Which of the crystals of space group P3m1 has the wanted minimum direct gap

Among 13 crystals of space group P3m1, we look for one with a minimum direct gap of 1.91 eV ± 0.10 eV. Candidates are calculated one by one with LAK in VASP. The mean nearest-neighbour distance of each candidate is known from earlier calculations and listed below.

| candidate | mean nearest-neighbour distance (Å) |
|---|---|
| Al2InN3 | 1.9255 |
| GaAlN2 | 1.9153 |
| AlInAs2 | 2.5343 |
| Al2GaN3 | 1.9033 |
| ScAlInN3 | 2.1885 |
| Al2InAsP2 | 2.4495 |
| Al2GaB3N6 | 1.6668 |
| ZrSiC2 | 1.9908 |
| In2AsP | 2.6223 |
| ZnSiN2 | 1.7829 |
| Al3Sb2As | 2.5961 |
| TiSiC2 | 1.9421 |
| TiC | 2.0567 |

Guide: among crystals of space group P3m1, earlier results link a larger mean nearest-neighbour distance with a smaller minimum direct gap in most cases.

The first candidate is In2AsP. Its minimum direct gap comes out as 0.73 eV. To raise the result, the next crystal has a smaller mean nearest-neighbour distance: Al2InAsP2, 2.4495 Å, giving 1.86 eV. The search is over: this is the crystal sought. Total: two runs.